Search over pressure for a target density in CoSi2 (fluorite)

At which pressure does CoSi2 (fluorite) reach a density of 5.135 g/cm³, to within 0.010 g/cm³? This is settled by SCAN calculations run in VASP. Runs can be done at 0, 3, 6 and 12 GPa only.

A first run is made at 12 GPa and gives 5.422 g/cm³.

Because pressure raises the density, a value that is too high means stepping toward 3 GPa. Result: 5.213 g/cm³.

From the last two runs, a linear estimate gives roughly −0.4 GPa. The closest setting that can be run is 0 GPa, and it yields 5.136 g/cm³.

This meets the tolerance. Search finished.